HfO2 (Pnma): matching a target volume per atom through the strain along [010] under uniaxial stress

We searched for the strain along [010] under uniaxial stress at which HfO2 (Pnma) had a volume per atom of 10.00 Å³, allowing a deviation of 0.01 Å³. All runs used PET-OMat-S in UPET 0.3.1. We could only run calculations at -3, -2, -1 and 0 %, so we limited the search to these settings.

The first run, at -1 %, gave 9.95 Å³. At this point the value was too low. We knew that stretching a crystal usually gives it more volume, so we chose 0 % as the next setting, on the side that this pointed to. It gave 10.00 Å³. Since this was close enough to the target of 10.00 Å³, no further runs were needed.